This memo describes a search among 9 crystals that contain sulfur for a crystal whose band gap is 2.5 eV, within 0.1 eV. Each candidate is calculated in turn with rMGGAC in VASP 6.6.1. The crystal structures had been relaxed with r2SCAN before these calculations were run. The following table gives the mean atomic mass of every candidate. These values are known beforehand.

```
candidate        mean atomic mass (u)
AlAuS2 (R-3m)                   72.02
Be4S3O (P-43m)                  18.53
NbS (NiAs type)                 62.48
Cd2TeS (R3m)                    96.12
Zn2TeS (R3m)                    72.60
GaCuHg2S4 (I-4)                 82.84
Y2S3 (P-3m1)                    54.80
YAgS2 (P3m1)                    65.22
In2S3 (P-3m1)                   65.16
```

In earlier results for crystals that contain sulfur, the mean atomic mass and the band gap mostly move in opposite directions, so that a higher mean atomic mass tends to mean a smaller band gap. The candidates are picked with this in mind.

1. A first calculation for NbS gives a band gap of 0.0 eV.
2. Since the value is too low, the next choice is Be4S3O, with a lower mean atomic mass of 18.53 u. The result is 3.3 eV.
3. Since the value is too high, the next choice is Y2S3, with a higher mean atomic mass of 54.80 u. The result is 2.5 eV.

The result lies within the tolerance, which makes this the crystal the search set out to find.